This workflow looks for the biaxial strain in the (0001) plane that brings the density of Al2O3 (R-3c) to 4.11 g/cm³, allowing a deviation of 0.01 g/cm³, and answers the question with rigid-ion Morse calculations in LAMMPS 22 Jul 2025. No runs can be made between the listed settings, which are -2.25, -1.5, -0.75 and 0 %.

A first calculation at 0 % yields 4.06 g/cm³. The latest result is too low. The next setting is taken from the side indicated by the fact that stretching a crystal usually lowers its density, so the search proceeds to -1.5 %, where the value is 4.15 g/cm³. A straight line through the last two runs reaches the target at about -0.83 %. The nearest available setting is -0.75 %, which gives 4.10 g/cm³. The result is within the tolerance, so the workflow accepts it and stops the search.